Among 12 crystals that contain aluminium, we look for one that reaches an effective hole mass of 0.45 mₑ, within 0.06 mₑ, calculating each candidate with r2SCAN in the unnamed code. The following table collects the band gap of the candidates, as earlier calculations give it.

```
candidate   structure  band gap (eV)
Al2SbAs        Pmn2_1           1.16
AlGa3P2N2          Cm           0.72
AlInC3N6          R3c           2.88
Al2TeS2        I4_1md           3.12
YAl2BiO6          R32           3.17
Al7GaP8            Pm           2.09
Al2GaB3N6        P3m1           4.18
AlGa2As3        I-4m2           1.38
AlGa2Sb2As       Imm2           0.99
BaZrAl2O6         R32           3.55
LuSc2AlO6       P-6m2           4.01
Al2SbP           P3m1           0.75
```

Earlier results for crystals that contain aluminium show that those with a larger band gap mostly have a larger effective hole mass, and this guides the choice of the next candidate.

A first calculation for Al2SbP yields 0.28 mₑ.

The value falls short, so the search moves to a larger band gap. Al2SbAs, at 1.16 eV, returns 0.34 mₑ.

A straight line through the last two results puts the target at a band gap of about 1.91 eV. Among the crystals left, Al7GaP8 comes nearest with 2.09 eV, and it gives 0.44 mₑ.

With this result, the search has found the crystal it needs.